The workflow varies the pressure for ZrTaCu2 (P4mm). It stops when the calculated lattice parameter c is within 0.0060 Å of 9.6028 Å. All runs use revPBE in VASP. Runs are possible only at the following settings: 0, 2, 4 and 6 GPa.

At 0 GPa, the first run gives 9.6410 Å.

The current value is too high. It is known that pressure usually shortens the lattice parameters. The search therefore moves to 2 GPa, which gives 9.5994 Å.

This value lies within the tolerance. The search is complete after two runs.